At which share of Ni replaced by Pt does the volume per atom of Ni8Si7Ge (Pm) come to 13.6 Å³, within 0.2 Å³? Calculations with r2SCAN, run in the unnamed code, are used to find out. Results can only be obtained for 0, 37.5, 62.5, 87.5 and 100 %.

A first run at 87.5 % yields 14.9 Å³. The result exceeds the target, and a second point is needed to see which way to go. At 62.5 % the value is 14.1 Å³. A linear estimate from the last two runs puts the target at roughly 47 %. The closest setting available is 37.5 %, and it gives 13.3 Å³. The search stops here with no setting inside the tolerance. Between the neighbouring settings 37.5 % and 62.5 % the result passes 13.6 Å³, and a straight line through the two results reaches it at roughly 47 %. The closest actual result is that of 37.5 %, 13.3 Å³.

For reference, the runs are summarised here in the sequence in which they were made.

```
share replaced (%)  volume per atom (Å³)
87.5                                14.9
62.5                                14.1
37.5                                13.3
```